### Matching a chosen mean nearest-neighbour distance within a set of crystals of space group R3m

We want to find, among 10 crystals of space group R3m, one with a mean nearest-neighbour distance of 2.733 Å give or take 0.030 Å. Each candidate is calculated in turn using CP2K with optB88-vdW. The table below lists the mean atomic mass of each candidate, which is already known.

| candidate | mean atomic mass (u) |
|---|---|
| In2O3 | 55.53 |
| Hf2NbMoC4 | 74.23 |
| AlB4N5 | 14.03 |
| Sb2TeSe2 | 105.81 |
| Sc2GeS4 | 41.54 |
| GePb4C5 | 96.15 |
| In2SbAs | 106.58 |
| Ga2TeSe2 | 85.00 |
| In2GeSnTe5 | 117.66 |
| LiYI2F2 | 64.61 |

Among crystals of space group R3m, a higher mean atomic mass has mostly gone with a larger mean nearest-neighbour distance in earlier results, and the search uses this to choose candidates.

1. To begin, we calculate In2GeSnTe5 and obtain 2.977 Å.
2. Above target. Going to a lower mean atomic mass, we calculate GePb4C5 (96.15 u) and get 2.201 Å.
3. Drawing a straight line through the two latest results, we expect the target near a mean atomic mass of 110.90 u. The closest remaining candidate is In2SbAs (106.58 u), which gives 2.743 Å.

That matches 2.733 Å within the tolerance, so this crystal is the one, found after three runs.